Finding a wanted minimum direct gap among crystals that contain aluminium

We search 11 crystals that contain aluminium for one with a minimum direct gap of 1.87 eV, within 0.20 eV. Each candidate is calculated in turn with PBE0@PBE in GPAW. All calculations start from structures relaxed with PBE.

For guidance, the table below gives the known mean atomic mass of each candidate.

| candidate | mean atomic mass (u) |
|---|---|
| Al8As3P5 (Pm) | 37.22 |
| Al3Ga2As2P3 (Imm2) | 46.32 |
| AlF3 (R-3c) | 20.99 |
| Al5GaP6 (P31m) | 32.54 |
| Na2AlInSi4O12 (C2) | 24.61 |
| Al2Te3 (P6_1) | 87.35 |
| AlIn3O6 (R3) | 46.74 |
| AlGaS3 (C2/m) | 38.58 |
| MgZrAl2O6 (R32) | 26.55 |
| Al3InO6 (R3) | 29.18 |
| GaAlAs2 (R3m) | 61.64 |

Earlier results for crystals that contain aluminium show that those with a higher mean atomic mass mostly have a smaller minimum direct gap. This guides the choice of candidates.

1. First we calculate Al8As3P5 and obtain 3.09 eV.
2. Too high, so we pick a higher mean atomic mass. For Al3Ga2As2P3, with 46.32 u, we get 2.94 eV.
3. The result is above the target. Next is GaAlAs2, with a higher mean atomic mass of 61.64 u, which gives 1.96 eV.

The search ends here, since this crystal is the one sought.